Finding the pressure that gives LiZnN (half-Heusler) a chosen minimum direct gap

This example asks at which pressure the minimum direct gap of LiZnN (half-Heusler) equals 1.97 eV, to within 0.03 eV. We answer it by calculations in VASP with G0W0@PBEsol. The crystal structures were relaxed beforehand with PBEsol, a different method from the one used for these values. Calculations are available only at the following settings: 0, 5, 10 and 15 GPa.

The first run, at 0 GPa, gives 1.53 eV.

Since the first run already sat at one end of the range of settings and its value was too low, the remaining candidates all lie on one side of it. Of these, 10 GPa comes next, and it gives 1.98 eV.

The result lies within the tolerance, so no further runs are needed.

Interpolated between the runs, the value would equal 1.97 eV at about 9.78 GPa.